Among 16 crystals of space group R-3 that contain oxygen, a crystal with a density of 3.791 g/cm³, within 0.200 g/cm³, is sought. The candidates are calculated individually with PBE in the unnamed code. Each candidate is listed below together with its known mean atomic mass.

| candidate | mean atomic mass (u) |
|---|---|
| SrSnB2O6 | 32 |
| MnFeC2O6 | 23 |
| TiNiO3 | 31 |
| TiAlO3 | 25 |
| Al3InO6 | 29 |
| Gd2AlGaO6 | 51 |
| MnNiO3 | 32 |
| TaAg2AsO6 | 57 |
| HfFeO3 | 56 |
| CaSnB2O6 | 28 |
| Al3GaO6 | 25 |
| GaInO3 | 47 |
| La2FeBiO6 | 64 |
| ScGa3O6 | 35 |
| Li2NbSbO6 | 32 |
| LiNbO3 | 30 |

The selection is guided by a trend seen in earlier results for crystals of space group R-3 that contain oxygen: those with a higher mean atomic mass tend to have a higher density. SrSnB2O6 is calculated first. Its density is 4.370 g/cm³. The value lies above the target. Moving to a lower mean atomic mass, the next choice is CaSnB2O6 (mean atomic mass: 28 u), with the result 4.029 g/cm³. Since the value exceeds the target, the next candidate has a lower mean atomic mass. This is Al3GaO6 (25 u), which yields 4.271 g/cm³. Al3GaO6 does not follow the expected trend: its result lies further from the target. This shows that mean atomic mass is not all that counts. The search continues. Since the value exceeds the target, the next candidate has a lower mean atomic mass. This is MnFeC2O6 (23 u), which yields 3.734 g/cm³. This is the crystal that was sought, and the search ends here.